### Search for a target band gap among crystals of space group C2

The target was a band gap of 3.540 eV, within 0.200 eV, and the candidates were 13 crystals of space group C2. I calculated them one at a time with WC in GPAW. Before these runs, the structures had already been relaxed with r2SCAN.

The table below gives the known mean atomic mass of each candidate.

```
candidate    mean atomic mass (u)
Si3SnO8                      27.6
Ge3SnO8                      38.7
TaNb3P4                      72.9
Hf3Si3N8                     52.3
Zr3Si3N8                     33.6
Si4GeSnO12                   27.5
Ga5As2P3                     59.1
Li4HfCO6                     26.2
AlGaCdTe2S2                  75.5
HfTiSi2Ge2                   71.3
Sc3Al2InN6                   32.3
Mg3Zn3Al4N8                  27.2
Ti5NbC2N2                    38.4
```

I relied on a trend seen in earlier results for crystals of space group C2: a higher mean atomic mass mostly came with a smaller band gap.

1. The search began with AlGaCdTe2S2, for which I got 1.162 eV.
2. The result was below the target, so the next candidate needed a lower mean atomic mass. I chose Ti5NbC2N2 (38.4 u), which gave 0.000 eV.
3. The step to Ti5NbC2N2 led away from the target, against expectation, so the mean atomic mass did not tell the whole story. The search continued. Since the value was too low, I went for Li4HfCO6, with a lower mean atomic mass of 26.2 u. It came out at 4.391 eV.
4. A linear estimate from the previous two results put the target at a mean atomic mass near 28.6 u. Next was Si3SnO8, whose mean atomic mass of 27.6 u was the closest left, and it came out at 3.636 eV.

With this crystal inside the tolerance, the search was complete after four runs.